Among 11 crystals of three elements I want to find one with a minimum direct gap of 0.42 eV, within 0.10 eV. The minimum direct gap is computed with LDA in PySCF 2.15.1 for one candidate after another. Before these calculations, the structures had been relaxed with another method, namely r2SCAN. What I have to start with is the mean atomic mass of each candidate, listed below.

```
candidate,structure,mean atomic mass (u)
CsPbI3,P4/mbm,144.16
SrCa2S3,P-3m1,43.99
Al5As3P2,I-4m2,42.16
Cd4Se3S,P-43m,89.83
Ca2MgO3,P-3m1,25.41
Zr3HfO8,Cmmm,48.35
K3AuO,Pm-3m,66.05
AlAgS2,P6_3/mmc,49.74
TiPdSn,half-Heusler,91.00
Pb5SeS4,C2/m,124.32
ZrPdGe,half-Heusler,90.09
```

Earlier results for crystals of three elements show that those with a higher mean atomic mass mostly have a smaller minimum direct gap. I use this to guide my choice.

The first candidate is AlAgS2. It gives 1.67 eV.

Too high, then. I move to Cd4Se3S, whose mean atomic mass is higher at 89.83 u, and get 0.37 eV.

This is near enough to 0.42 eV, and I take this crystal as the one sought.